This entry searches 14 crystals that contain osmium for a formation energy of -0.610 eV/atom, allowing a deviation of 0.040 eV/atom. Each candidate is calculated separately with r2SCAN in VASP. For each of the candidates, the mean nearest-neighbour distance is already known from previous calculations and is shown below.

| candidate | structure | mean nearest-neighbour distance (Å) |
|---|---|---|
| TiOsSb | P31m | 2.552 |
| OsP2 | Pnnm | 2.277 |
| Al4RuOs | Pmc2_1 | 2.570 |
| LaOs2Si2 | I4/mmm | 2.572 |
| Al4FeOs | Pmc2_1 | 2.528 |
| LuOs2 | P6_3/mmc | 2.738 |
| ZnOsO4 | P2/c | 1.904 |
| ScOs2 | P6_3/mmc | 2.693 |
| Os2Sb2O7 | Fd-3m | 2.055 |
| OsSi | P2_13 | 2.376 |
| In3Os | P4_2/mnm | 2.676 |
| Os2Bi2O7 | Fd-3m | 2.071 |
| NiPt2Os | P4/mmm | 2.687 |
| In2Os2O7 | Fd-3m | 2.048 |

The selection is guided by a trend found earlier for crystals that contain osmium: those with a larger mean nearest-neighbour distance tend to have a higher formation energy.

The first candidate is In2Os2O7, for which the formation energy comes out as -1.355 eV/atom. The value lies below the target. The search therefore turns to Al4FeOs, whose mean nearest-neighbour distance of 2.528 Å is larger, and obtains -0.351 eV/atom. A straight line through the preceding two results points to a mean nearest-neighbour distance of about 2.404 Å. The candidate nearest this value is OsSi (2.376 Å), for which -0.383 eV/atom is obtained. This is too high, so a crystal with a smaller mean nearest-neighbour distance is taken next: OsP2, whose mean nearest-neighbour distance is 2.277 Å. It gives -0.607 eV/atom. This crystal is the one sought, and the search concludes after four runs.